Tuning the band gap of Na2TiWO6 (R3) by strain along [11-20] under uniaxial stress

The strain along [11-20] under uniaxial stress required for Na2TiWO6 (R3) to have a band gap of 2.155 eV, within a tolerance of 0.008 eV, is found through a series of PBE calculations in GPAW. Calculations are available only at the settings -1.5, -1, -0.5 and 0 %.

The opening run is made at 0 % and gives 2.256 eV. The value from the first run, made at the end of the available range, is too high. The search accordingly moves to the settings that remain on one side, beginning with -0.5 %, which gives 2.197 eV. By a linear estimate through the last two points, the target lies at about -0.86 %. The next run therefore uses -1 % and gives 2.149 eV. This satisfies the tolerance, which concludes the search.